# Going through crystals of space group P3m1 to hit a chosen maximum lasting d-shell moment

Goal: find, among 13 crystals of space group P3m1, a crystal with a maximum lasting d-shell moment of 0.20 μB, within 0.01 μB. We run PBEsol+DMFT in w2dynamics on one candidate at a time. All structures had already been relaxed with r2SCAN before these calculations. The DMFT results are for the paramagnetic state at 600 K.

From earlier calculations we already know the maximum instantaneous d-shell moment for every candidate. The table lists them.

```
candidate,max. instantaneous moment of a d shell (μB)
NbWSi2C4,1.6
NiAuSnSb,1.0
ZrHfRuN3,1.3
Al3NiIrRu,1.3
AlCo2SiGe,1.3
WMoSi2C4,1.7
VWSi2C4,1.7
Ta2Nb2CN3,1.6
HfNbWC3,1.6
TiSi2C3,1.5
Ti2VSiC4,1.7
TiCrSiC3,2.2
CaTiN2,1.3
```

For crystals of space group P3m1, a larger maximum instantaneous d-shell moment has mostly gone with a larger maximum lasting d-shell moment in earlier results, so that's a useful guide here.

Our first calculation is for TiSi2C3, and it gives 0.03 μB. This is too low. A crystal with a larger maximum instantaneous d-shell moment is next. This is Ta2Nb2CN3, with a maximum instantaneous d-shell moment of 1.6 μB. It gives 0.12 μB. Too low. Next is WMoSi2C4, whose maximum instantaneous d-shell moment is larger at 1.7 μB, and it gives 0.20 μB. So the search stops here: this crystal is the one, found after three runs.